Task: set the share of Sn replaced by Ge so that the formation energy of Sn4AsS2Cl (Pm) is -0.391 eV/atom, within 0.009 eV/atom. Method: rev-vdW-DF2. Program: Quantum ESPRESSO 7.5. The choice of setting is limited to 0, 25, 50, 75 and 100 %.

Run 1 is at 100 %. It gives -0.296 eV/atom.

Run 1 was at an end of the available range. The value was too high. The search continues on the one remaining side. Setting 50 % gives -0.389 eV/atom. The result is close enough to the target. No further run is needed.